The aim is to find the thickness of a film with (001) faces at which SnS2 (Fd-3m) has a band gap of 2.832 eV, to within 0.020 eV. Calculations were carried out with PBE0@PBE in GPAW. The geometries were taken from an earlier relaxation performed with PBE. Results can be obtained at 5.3, 7.9, 10.6 and 13.2 Å, but not at intermediate or further settings.

At 13.2 Å, the initial calculation yields 2.413 eV. With the first run at the outermost setting and its value too low, only settings on the opposite side are left to consider. The next run, at 10.6 Å, gives 2.484 eV. Since the last change was in the correct direction but insufficient, 7.9 Å is tried next and yields 2.563 eV. The previous step approached the target without reaching it. A run further along, at 5.3 Å, gives 2.832 eV. This value meets the target within the tolerance, and the search is therefore complete.

The table below lists each run described above, in the sequence in which it was performed.

| thickness (Å) | band gap (eV) |
|---|---|
| 13.2 | 2.413 |
| 10.6 | 2.484 |
| 7.9 | 2.563 |
| 5.3 | 2.832 |